### Which of the crystals that contain hafnium has the wanted formation energy

Goal: among 12 crystals that contain hafnium, one with a formation energy of −1.911 eV/atom, within 0.100 eV/atom. The formation energy is calculated per candidate with PBEsol in SIESTA.

The table below lists the mean nearest-neighbour distance of each candidate from earlier calculations.

```
candidate       structure  mean nearest-neighbour distance (Å)
Zr2Hf2CN3             R3m                                2.262
Ba2ZrHfO6          P4/mmm                                2.255
HfPtSi       half-Heusler                                2.619
HfNb3O8              Pmmm                                2.029
ZrHfO4              P-4m2                                2.074
HfW2Mo3C6            P3m1                                2.186
Hf2CoPt2Si4          Imm2                                2.429
Zr2HfWI12            R-3m                                2.769
HfSnO4               Cmmm                                2.080
HfSn3O8              P2/m                                2.084
HfWO5                I4mm                                1.863
HfTiVMoO8              P2                                1.953
```

Earlier results for crystals that contain hafnium show that those with a larger mean nearest-neighbour distance mostly have a higher formation energy. This guides the choice of the next candidate.

The search begins with ZrHfO4, which gives −3.625 eV/atom.

This is too low, so the next candidate has a larger mean nearest-neighbour distance: Hf2CoPt2Si4, with 2.429 Å. It gives −0.498 eV/atom.

The last two results, joined by a straight line, point to a mean nearest-neighbour distance near 2.269 Å. Running Zr2Hf2CN3, whose mean nearest-neighbour distance of 2.262 Å is the nearest among those left, gives −1.912 eV/atom.

The result matches the target of −1.911 eV/atom, so this is the crystal sought. The search ends after three runs.